# Search for the strain along [0001] under uniaxial stress that gives BeO (wurtzite) a target volume per atom

At which strain along [0001] under uniaxial stress does BeO (wurtzite) have a volume per atom of 6.87 Å³? A deviation of up to 0.01 Å³ is accepted. The search uses optB88-vdW calculations run in VASP 6.6.1. Runs are possible only at the following settings: -3.6, -2.4, -1.2 and 0 %.

The first setting is -1.2 %. It yields 6.92 Å³. Status: the value is too high. Known relation: stretching a crystal usually gives it more volume. Next setting: -3.6 %. Result: 6.81 Å³. The last two results define a straight line. It meets the target near -2.3 %. The next run is at -2.4 %, the nearest available setting, and gives 6.86 Å³. This value is within the tolerance around the target of 6.87 Å³. The search is complete after three runs.

The table that follows records each run of the procedure above in its order of execution.

| strain (%) | volume per atom (Å³) |
|---|---|
| -1.2 | 6.92 |
| -3.6 | 6.81 |
| -2.4 | 6.86 |